## The formation energy of crystals of space group P3m1 that contain silver: a screening study

We search 11 crystals of space group P3m1 that contain silver for a crystal whose formation energy is 0.1925 eV/atom to within 0.0200 eV/atom. Each candidate is calculated separately with PBEsol, using the unnamed plane-wave code.

Earlier calculations provide the volume per atom of all candidates, listed here.

```
candidate    volume per atom (Å³)
InAgTeO                      22.1
TiIn2Ag                      20.2
CuAgSn2                      20.2
Li3Ag3AsN                    14.6
Cu2AgRu                      13.3
AgHgI2                       37.9
GaAgSe2                      21.3
Cu2AgRh                      13.4
CoNi3Cu8Ag4                  12.6
TiAl2Ag                      16.2
CuAgIrRu                     14.0
```

For crystals of space group P3m1 that contain silver, earlier results suggest that the formation energy is mostly lower where the volume per atom is larger. We use this as a guide.

The first candidate is AgHgI2, and its formation energy comes out as -0.1774 eV/atom.

The result is too low. Going to a smaller volume per atom leads us to GaAgSe2 (volume per atom 21.3 Å³), with a result of -0.2892 eV/atom.

With GaAgSe2, the result moved the wrong way. The rule of thumb is only a rough guide, and the volume per atom is not all that matters. We carry on. Since the result is below the target, the next candidate should have a smaller volume per atom. We choose CoNi3Cu8Ag4 (12.6 Å³), which gives 0.1812 eV/atom.

That is within the tolerance, so the search ends with this crystal.